## Which strain along [0001] under uniaxial stress brings the volume per atom of SiC (P6_3mc) to a set value?

You vary the strain along [0001] under uniaxial stress for SiC (P6_3mc) until its volume per atom comes to 10.306 Å³ within 0.008 Å³. The calculations run in Quantum ESPRESSO with PBEsol. You can run the calculation only at -0.5, 0, +0.5 and +1 %.

Run one uses 0 % and returns 10.329 Å³.
The current value is too high. From physics we know that stretching a crystal usually gives it more volume, so -0.5 % is the sensible next choice. It yields 10.288 Å³.
None of the available settings works. The results for -0.5 % and 0 % enclose the target of 10.306 Å³, and both lie outside the tolerance. Of the two, -0.5 % comes closest with 10.288 Å³. A linear estimate places the target at about -0.28 %.